Searching crystals of three elements for a chosen minimum direct gap

The task is to find which of 11 crystals of three elements has a minimum direct gap of 3.44 eV, within 0.20 eV. We shall calculate the minimum direct gap with PBEsol in the unnamed code, taking one candidate after another.

From earlier calculations we already know the formation energy of each candidate:

```
candidate,structure,formation energy (eV/atom)
CeSeO,half-Heusler,-1.83
GeSn3O8,P-4m2,-1.63
Zn2TeSe,P3m1,-0.50
Hf2GeN4,I-42d,-1.09
HfGeO4,I4_1/a,-2.67
Sc2InN3,P4/mmm,-1.28
ZnCdTe2,Pmc2_1,-0.38
Ca2SF2,P-3m1,-3.23
YTaO4,P4/nbm,-3.32
Mg2SnSe3,Immm,-0.94
Ga3PO7,R3m,-2.06
```

In earlier results for crystals of three elements, the formation energy and the minimum direct gap mostly move in opposite directions, with a higher formation energy going with a smaller minimum direct gap. This tells us which candidate to pick.

The search starts with ZnCdTe2, for which we obtain 0.87 eV.

Too low. Following the rule of thumb, we move to a lower formation energy and try Ga3PO7 (−2.06 eV/atom), which gives 3.39 eV.

That falls within the tolerance, so the search among the crystals is complete.